**Finding the share of V replaced by Ta that gives NbV3Se8 (C2/m) a target volume per atom**

For NbV3Se8 (C2/m), I need the share of V replaced by Ta that brings the volume per atom to 22.42 Å³, within 0.09 Å³. The runs use r2SCAN in the unnamed code. The available settings are 0, 33.3, 66.7 and 100 %, and nothing in between.

The first run, at 0 %, gives 20.45 Å³.

Since the first run sat at an extreme setting and gave too low a value, only one direction is left to search. The next run used 33.3 %. It gave 21.47 Å³.

From a straight line through the last two runs: about 64 %. Next run at 66.7 %, the closest I can use. Result: 22.20 Å³.

The last step went the right way, only not far enough. At 100 % the result is 22.42 Å³.

100 % meets the target with 22.42 Å³. I needed four runs.